At what share of Si replaced by Sn is the volume per atom of Si3Ge3N8 (R-3m) equal to 12.0 Å³, within 0.1 Å³? We answer with PBE runs in the unnamed code. We may compute the crystal at 0, 33.3, 66.7 and 100 % and at no other setting.

A first run at 0 % yields 9.3 Å³.

An end setting was used first and its value is too low. Only one side is left to search, and 66.7 % comes next, with 11.0 Å³.

The last step pointed the right way but stopped short. At 100 %, further on, the result is 12.0 Å³.

The result meets the target 12.0 Å³ within the tolerance, so no further run is needed.